Among 11 crystals of space group R3m, we look for one with a maximum zone-centre phonon frequency without LO shift of 800.2 cm⁻¹ ± 20.0 cm⁻¹. Candidates are calculated one by one with PBEsol in GPAW 26.7.0.

Known volumes per atom of the candidates, from earlier calculations:

| candidate | volume per atom (Å³) |
|---|---|
| Be3CdSe3S | 18.78 |
| Cd5Te4Se | 32.64 |
| MgHgTe2 | 33.90 |
| ZnGeN2 | 11.55 |
| SiGe | 21.44 |
| SiSnC2 | 13.05 |
| In2CS | 20.48 |
| Al2BiAs | 27.19 |
| ScCdPS | 24.88 |
| MgZnO2 | 11.86 |
| ZnHgSe2 | 25.52 |

In earlier results for crystals of space group R3m, volumes per atom and maximum zone-centre phonon frequencies without LO shift mostly move in opposite directions. A larger volume per atom thus suggests a lower maximum zone-centre phonon frequency without LO shift.

MgHgTe2 is calculated first and gives 243.7 cm⁻¹.

Too low, so next a crystal with a smaller volume per atom: SiSnC2, at 13.05 Å³. It gives 807.3 cm⁻¹.

This crystal meets the target 800.2 cm⁻¹, and the search ends.